This search looked for a crystal among 15 films that contain niobium with a density of states near the Fermi level of 0.83 states/eV per atom, within 0.04 states/eV per atom. The density of states near the Fermi level was computed one candidate at a time, with PBE in VASP. From earlier calculations, the mean nearest-neighbour distance of every candidate was already known. These values are listed below.

| candidate | crystal structure | film | mean nearest-neighbour distance (Å) |
|---|---|---|---|
| Nb3W(110) | Fm-3m | 6.9 Å | 2.784 |
| NbMo(110) | – | 9 Å, Mo at the surface | 2.649 |
| TiTa2NbSi4(100) | – | 7 Å, Nb at the surface | 2.582 |
| Nb3Ni2(110) | – | 12 Å, Ni at the surface | 2.568 |
| NbWO4(100) | I-4m2 | 8.0 Å | 1.949 |
| TiNbO4(100) | Cmmm | 10.0 Å | 1.932 |
| NbMo2(100) | Fmmm | 4.8 Å | 2.551 |
| NbNi3(100) | Pmmn | 4.3 Å | 2.453 |
| NbSiAs(100) | P4/nmm | 5.3 Å | 2.590 |
| NbC(001) | – | 9 Å, Nb at the surface | 2.143 |
| ZrNbZn2(010) | Amm2 | 6.3 Å | 2.627 |
| ScNb(11-20) | WC type | 6.1 Å | 2.797 |
| TaNbSi2(010) | Amm2 | 8.2 Å | 2.601 |
| NbRu3(111) | Cu3Au type | 11.2 Å | 2.667 |
| TaNbN2(11-20) | P-6m2 | 4.5 Å | 2.033 |

The choice was guided by earlier results for films that contain niobium, in which a larger mean nearest-neighbour distance was mostly found together with a higher density of states near the Fermi level.

The first candidate was NbMo(110), with a calculated density of states near the Fermi level of 0.95 states/eV per atom.

Because the result was too high, the search turned to a smaller mean nearest-neighbour distance. NbMo2(100), with a mean nearest-neighbour distance of 2.551 Å, gave 1.34 states/eV per atom.

For NbMo2(100), the result went the wrong way, against the rule of thumb. The mean nearest-neighbour distance was therefore not the whole story, and the search continued. Because the result was too high, the search turned to a smaller mean nearest-neighbour distance. TaNbN2(11-20), with a mean nearest-neighbour distance of 2.033 Å, gave 0.73 states/eV per atom.

A linear estimate based on the last two results gave a mean nearest-neighbour distance of about 2.118 Å. The closest remaining candidate, NbC(001) at 2.143 Å, gave 0.41 states/eV per atom.

Contrary to the rule of thumb, the result for NbC(001) was further from the target. So the mean nearest-neighbour distance was not all that counted, and I carried on with the search. Because the result was too low, the search turned to a larger mean nearest-neighbour distance. NbNi3(100), with a mean nearest-neighbour distance of 2.453 Å, gave 0.86 states/eV per atom.

This identified the crystal that had been sought, so no more candidates were checked.